### Which of the crystals that contain bismuth has the wanted transverse speed of sound

The aim is a transverse speed of sound of 2.007 km/s, within 0.050 km/s, among 14 crystals that contain bismuth. Each candidate gets its own PBEsol calculation in GPAW 26.7.0.

The mean atomic mass of each candidate is already known and is listed below.

```
candidate                  mean atomic mass (u)
LiCdBi (half-Heusler)                    109.44
Al3Bi2As (P3m1)                           95.64
CaPbBi2 (P4/mmm)                         166.31
Rb2BiAsO6 (Fm-3m)                         55.08
YBi (rock salt)                          148.94
AlInBiP (P3m1)                            95.44
CsBi (P4/mmm)                            170.94
In4GeBi2Te (I-42m)                       134.68
CsBiO3 (cubic perovskite)                 77.98
AlGaBiAs (I2_12_12_1)                     95.15
GaBi (wurtzite)                          139.35
Sr2BiSbO6 (C2/m)                          60.20
ZnSiBiSb (I2_12_12_1)                    106.05
Li6BiAs (P4/mmm)                          40.69
```

For crystals that contain bismuth, past results show a higher mean atomic mass usually together with a lower transverse speed of sound. Candidates are picked accordingly.

1. LiCdBi is calculated first and gives 1.611 km/s.
2. With the value too low, CsBiO3 comes next for its lower mean atomic mass of 77.98 u, and it gives 2.906 km/s.
3. The linear estimate from the last two results is a mean atomic mass of about 99.82 u. Of the crystals left, Al3Bi2As, at 95.64 u, is nearest, and it gives 2.146 km/s.
4. With the value too high, ZnSiBiSb comes next for its higher mean atomic mass of 106.05 u, and it gives 2.044 km/s.

Close enough to 2.007 km/s. This crystal is the one, found after four runs.